**Pressure and the lattice parameter b of W6Mo (C2/m)**

For W6Mo (C2/m), the pressure is varied until the lattice parameter b lies within 0.0030 Å of 4.4481 Å. The lattice parameter b at each setting is calculated with EAM in LAMMPS 22 Jul 2025. Runs are available only at 0, 3, 6 and 12 GPa.

We begin at 0 GPa and obtain 4.4774 Å. The last result is too high. Given that pressure usually shortens the lattice parameters, the search continues with 3 GPa. The result there is 4.4629 Å. The last two results, joined by a straight line, point to about 6.1 GPa. We run the nearest available setting, 6 GPa, and obtain 4.4491 Å. This is within the tolerance, and the search ends.